The goal is to find, among 12 films with (110) faces, one with an ionisation energy of 4.90 eV ± 0.10 eV. Each candidate is calculated with LDA in CP2K 2026.2. The table lists the mean nearest-neighbour distance of each candidate, taken from earlier calculations.

```
candidate          crystal structure                    film  mean nearest-neighbour distance (Å)
GaAgSe2(110)                   I-42d                   8.4 Å                                2.411
Na2Se(110)              antifluorite                  14.5 Å                                2.849
PbS(110)                   rock salt                  12.5 Å                                2.713
Ti3Sn3Te2S10(110)                  –  8 Å, Te at the surface                                2.399
InN(110)                 zinc blende                   7.1 Å                                2.094
BAs(110)                 zinc blende                   6.8 Å                                2.002
ScAsO4(110)                 I4_1/amd                   9.5 Å                                1.760
In2SbAs(110)                   I-42d                   8.9 Å                                2.655
BP(110)                  zinc blende                  19.2 Å                                1.927
ZnO(110)                 zinc blende                   9.7 Å                                1.906
TiO2(110)                   I4_1/amd                   5.3 Å                                1.799
YPO4(110)                   I4_1/amd                   9.7 Å                                1.658
```

Among films with (110) faces, a larger mean nearest-neighbour distance has mostly gone with a lower ionisation energy in earlier results. The search uses this to pick candidates.

The first candidate is ScAsO4(110), with an ionisation energy of 8.07 eV. The result is above the target. We move to a larger mean nearest-neighbour distance and try Na2Se(110) (2.849 Å), which gives 4.81 eV. It is the crystal that was looked for, found after two runs.